**Fermi velocity among crystals of space group R-3m**

Target: a Fermi velocity of 13.53 ×10⁵ m/s, within 0.20 ×10⁵ m/s. Candidates: 11 crystals of space group R-3m. Method: rSCAN in VASP, one calculation at a time.

For each candidate the mean atomic mass is available in advance:

```
candidate  mean atomic mass (u)
Ru2N                         72
AgW3                        165
HgPbTe2                     166
TaCrC2                       64
TiTaC2                       63
NiCu                         61
Au                          197
AgSbTe2                     121
CrMoC2                       43
NbCrC2                       42
W3Mo                        162
```

Earlier results for crystals of space group R-3m show a trend. Those with a higher mean atomic mass mostly have a higher Fermi velocity. This guides the choice.

For AgW3, the first candidate, the calculation gives 5.03 ×10⁵ m/s. The value falls short. The choice moves to a higher mean atomic mass: Au, at 197 u. It gives 13.65 ×10⁵ m/s. This is the crystal that was sought.